**Biaxial strain in the (001) plane as a means of setting the density of InCuAu2 (P4/mmm)**

The aim is to determine the biaxial strain in the (001) plane for which InCuAu2 (P4/mmm) attains a density of 13.96 g/cm³, within a tolerance of 0.01 g/cm³. The calculations are carried out in UPET with PET-MAD-S 1.6. Calculations are available only at the following settings: 0, +1, +2 and +3 %.

At 0 %, the initial calculation yields 14.01 g/cm³.

So far the result is too high. It is known that stretching a crystal usually lowers its density. The search therefore moves to +1 %, which yields 13.96 g/cm³. The result is within the tolerance, so no further run is needed. In total, two runs were made.